The aim is to find, among 9 films with (10-11) faces, one with a net spin moment per atom of 1.071 μB to within 0.030 μB. Each candidate was calculated in turn with PBEsol in GPAW. For each candidate, the density of states near the Fermi level from earlier calculations is as follows:

```
candidate        crystal structure                     film  DOS within 0.2 eV of the Fermi level (states/eV per atom)
Fe4GeSn3(10-11)                  –   8 Å, Ge at the surface                                                       0.89
Fe2Ni(10-11)             CdI2 type                    4.0 Å                                                       1.09
Fe4Sn3Pb(10-11)                  –   8 Å, Pb at the surface                                                       0.94
Fe2O3(10-11)                  R-3c                    7.8 Å                                                       0.64
Co6Ir(10-11)                   R-3                    4.2 Å                                                       1.37
HfFe6Ge6(10-11)             P6/mmm                    3.8 Å                                                       0.91
MnAl2B6(10-11)                   –  12 Å, Mn at the surface                                                       0.30
InFe4Sn3(10-11)                  –   8 Å, In at the surface                                                       1.00
FeSn(10-11)                      –   8 Å, Sn at the surface                                                       0.92
```

Among earlier results for films with (10-11) faces, those with a higher density of states near the Fermi level mostly have a larger net spin moment per atom, which guides the choice here. For MnAl2B6(10-11), the first candidate, the net spin moment per atom is 0.316 μB. Since the value falls short, we chose Fe2O3(10-11), with a higher density of states near the Fermi level of 0.64 states/eV per atom, and obtained 0.793 μB. A linear estimate from the last two points suggests a density of states near the Fermi level near 0.84 states/eV per atom. The closest remaining candidate is Fe4GeSn3(10-11), at 0.89 states/eV per atom, giving 1.031 μB. From the last two runs, a linear estimate points to a density of states near the Fermi level of about 0.93 states/eV per atom. Fe4Sn3Pb(10-11), with 0.94 states/eV per atom, is closest among the rest and yields 1.054 μB. This is the crystal sought, so the search ends here.